This section shows how to search a set of 12 crystals of three elements for a band gap of 4.694 eV, within 0.200 eV. The band gap of each candidate is calculated in turn with r2SCAN in GPAW. The geometry of each crystal was fixed in advance by a relaxation with PBEsol. To guide the search we use the mean atomic mass, which is known for each candidate and shown in the following table.

| candidate | structure | mean atomic mass (u) |
|---|---|---|
| HgPbO3 | R-3c | 91.16 |
| AgReO4 | I4_1/a | 59.68 |
| MgHgSe2 | R3m | 95.71 |
| Ga3Au2Pt | C2 | 133.03 |
| TiSi2O6 | C222 | 22.23 |
| CuScO2 | P6_3/mmc | 35.12 |
| Y3ScS4 | Pm-3m | 54.99 |
| Zn3Te2S | I-4m2 | 80.57 |
| ZrSi2O6 | C2 | 27.04 |
| Al2GaSb3 | Cc | 81.49 |
| Co2SiGe | Pmn2_1 | 54.65 |
| CsBrF6 | R-3 | 40.85 |

It helps to know a trend seen in earlier results for crystals of three elements: a higher mean atomic mass usually comes with a smaller band gap. We rely on this trend when picking candidates.

To begin with, we calculate Co2SiGe and find a band gap of 0.000 eV.

This is too low, so we next choose a crystal with a lower mean atomic mass: TiSi2O6, whose mean atomic mass is 22.23 u. It gives 4.738 eV.

Its value matches the target of 4.694 eV within the tolerance, so this crystal is the one we sought.